# Adjustment of pressure to reach a target volume per atom in TaNbN2 (Pmm2)

The aim is to determine at which pressure the volume per atom of TaNbN2 (Pmm2) reaches 10.11 Å³, within 0.02 Å³. This is addressed with calculations at the LDA level in VASP. Calculations are available only at 0, 5, 10 and 15 GPa.

A first calculation at 0 GPa yields 10.50 Å³. Pressure lowers the volume per atom, as is known. As the value so far is too high, the search continues with 10 GPa, which produces 10.23 Å³. A linear estimate from the last two runs places the target at about 14.4 GPa. The run is made at 15 GPa, the nearest available setting, and gives 10.11 Å³. With this result inside the tolerance, the search is complete after three runs.